We want to find the pressure at which BaSnO3 (cubic perovskite) has a lattice parameter a of 4.09 Å, give or take 0.01 Å. To get there, we run PBE in VASP. The runs are limited to 0, 5, 10 and 20 GPa, with nothing in between.

First try: 0 GPa, which gives 4.18 Å. So far the result is too high. The physics helps here: pressure usually shortens the lattice parameters. Following that, we pick 10 GPa, which comes out at 4.09 Å. That lands inside the tolerance around the target of 4.09 Å, so we stop.